### The biaxial strain in the (001) plane at which NbV2MoO8 (Pmmm) reaches a target strain normal to the plane

We ask at which biaxial strain in the (001) plane the strain normal to the plane of NbV2MoO8 (Pmmm) reaches 0.66 % within 0.07 %, and answer this with PBE calculations in Quantum ESPRESSO. We compute this quantity only at -1.6, -0.8, +0.8 and +1.6 %.

We start at +0.8 % and obtain -0.37 %. Because a crystal that is stretched in a plane usually gets thinner across it and the present value is too low, we choose -0.8 % as the next setting. It gives 0.33 %. From a linear estimate, the target lies at about -1.55 %. The nearest setting we can use is -1.6 %, and it yields 0.68 %. This result lies within the tolerance, and the search ends.